### Finding a crystal with a chosen Fermi velocity among crystals that contain tin

Out of 17 crystals that contain tin, the goal is one with a Fermi velocity of 3.642 ×10⁵ m/s, within 0.200 ×10⁵ m/s. Candidates are calculated one after another with rev-vdW-DF2 in VASP 6.6.1.

Here are the mean nearest-neighbour distances of the candidates, taken from calculations done before:

```
candidate	structure	mean nearest-neighbour distance (Å)
ZrSiSnC	R3m	2.23
RuSnN2	R3m	2.01
CuSnO2	Pm	2.04
ZnSnS2	P4mm	2.51
ZnSnN2	P-6m2	2.03
SnTeSe	P3m1	2.93
CdSnTeS	Amm2	2.75
Pt2Sn	I4/mmm	2.72
VSiSnC	R3m	2.17
SnPbPF	Amm2	2.64
NbSiSnC	Pmm2	2.14
NbSiSnC	R3m	2.17
TiNi2Sn	Heusler	2.63
TaSiSnC	R3m	2.16
SnPbNF	Pmm2	2.27
CdSnBiSb	Pmm2	3.05
ZnSnSe2	P4mm	2.64
```

Looking at earlier results for crystals that contain tin, the ones with a larger mean nearest-neighbour distance mostly show a higher Fermi velocity, so the mean nearest-neighbour distance serves as a guide in the choice. For TaSiSnC, the first one tried, the Fermi velocity is 4.582 ×10⁵ m/s. The result is above the target, so I moved to a crystal with a smaller mean nearest-neighbour distance, namely ZnSnN2 (2.03 Å). That gives 2.900 ×10⁵ m/s. A linear estimate from the last two results suggests a mean nearest-neighbour distance of about 2.09 Å. Among those left, CuSnO2 is closest with 2.04 Å. Its result is 3.505 ×10⁵ m/s. So this crystal is the one, found after three runs.